For Si (C2/m), I searched for the biaxial strain in the (010) plane that sets its maximum zone-centre phonon frequency without LO shift to 522.99 cm⁻¹, within 2.00 cm⁻¹, using PET-MAD-S 1.6 in UPET 0.3.1. Only the following settings could be computed: 0, +1.2, +2.4 and +3.6 %.

My first run, at 0 %, gives 535.15 cm⁻¹. At the edge of the available range, the first setting gives a value above the target. The search is thus restricted to one side. Setting +1.2 % is tried next and yields 521.60 cm⁻¹. That result lies within the tolerance, so two runs were all it took. Between the runs, an interpolation puts the exact value of 522.99 cm⁻¹ at roughly +1.08 %.